# Screening arsenic interstitials for a given defect formation energy

Calculations with PBEsol in the unnamed plane-wave code search 15 arsenic interstitials for a defect formation energy of 0.63 eV, within 0.10 eV. One candidate is calculated at a time. Earlier calculations give the maximum shift of a host atom of each candidate. The table below lists them.

| candidate | crystal structure | defect | max. shift of a host atom (Å) |
|---|---|---|---|
| AlGa10InAs2P10 | P1 | As interstitial, cell of 25 atoms | 1.050 |
| Ni2SbAs | P-6m2 | As interstitial, cell of 33 atoms | 2.078 |
| AlIn6As7 | I-4m2 | As interstitial, cell of 29 atoms | 0.966 |
| Al4As3P | Amm2 | As interstitial, cell of 65 atoms | 1.112 |
| CaMgZn4As4 | P2/m | As interstitial, cell of 31 atoms | 0.643 |
| ScAs | rock salt | As interstitial, cell of 33 atoms | 0.285 |
| Nb8As3P5 | Cm | As interstitial, cell of 33 atoms | 1.925 |
| AlGa5As3P3 | Pm | As interstitial, cell of 25 atoms | 1.123 |
| Ga3InAs4 | P-43m | As interstitial, cell of 33 atoms | 1.331 |
| InAs | zinc blende | As interstitial, cell of 33 atoms | 1.375 |
| Ti4As3 | I-43d | As interstitial, cell of 29 atoms | 0.796 |
| GaInAs2 | P3m1 | As interstitial, cell of 37 atoms | 1.389 |
| EuIn2As2 | P6_3/mmc | As interstitial, cell of 31 atoms | 2.135 |
| In7Sb2As5 | Immm | As interstitial, cell of 29 atoms | 2.348 |
| CaFe2As2 | I4/mmm | As interstitial, cell of 26 atoms | 0.587 |

For arsenic interstitials, earlier results link a larger maximum shift of a host atom with a lower defect formation energy in most cases. The choice of the next candidate followed this rule. The search begins with the As interstitial in Nb8As3P5, which gives 3.96 eV. This is too high. A crystal with a larger maximum shift of a host atom is next. This is the As interstitial in In7Sb2As5, with a maximum shift of a host atom of 2.348 Å. It gives 0.66 eV. This is the crystal that was looked for. No further crystals were checked.